## Selecting from crystals of space group P-3m1 by elastic constant C11

We search 16 crystals of space group P-3m1 for one with an elastic constant C11 of 47.7 GPa (to within 10.0 GPa), calculating candidates one by one with SevenNet-l3i5 in SevenNet. The table below lists the mean nearest-neighbour distance for every candidate, taken from earlier calculations.

| candidate | mean nearest-neighbour distance (Å) |
|---|---|
| Al2Co9Ge | 2.52 |
| BaMg2Bi2 | 3.11 |
| Ag3Bi2SbS6 | 2.80 |
| La2YAl3O9 | 2.04 |
| CuPd5Sn6 | 2.73 |
| AlInCu2S4 | 2.24 |
| ScGa2InS6 | 2.47 |
| PdRu | 2.69 |
| CoIr2Si6 | 2.36 |
| Cr3NiPb4 | 2.79 |
| Hf3Zn2Au | 2.89 |
| Ba3TiSn2O9 | 2.22 |
| HfMoN2 | 2.25 |
| LuGa2InO6 | 2.01 |
| Ni2Ge3 | 2.49 |
| SrCa2Sb2 | 3.22 |

We are guided by a trend from earlier results for crystals of space group P-3m1: a larger mean nearest-neighbour distance mostly comes with a lower elastic constant C11.

1. The first result, for Ni2Ge3, is 121.9 GPa.
2. The value is above the target. The next candidate should have a larger mean nearest-neighbour distance. PdRu has 2.69 Å, and it gives 311.3 GPa.
3. For PdRu, the value went the wrong way despite its mean nearest-neighbour distance, which shows that other factors matter too. The search goes on. To bring the value down, the search moves to a larger mean nearest-neighbour distance and takes SrCa2Sb2 (3.22 Å), which gives 52.3 GPa.

This crystal is the one we were looking for, and the search ends here after three runs.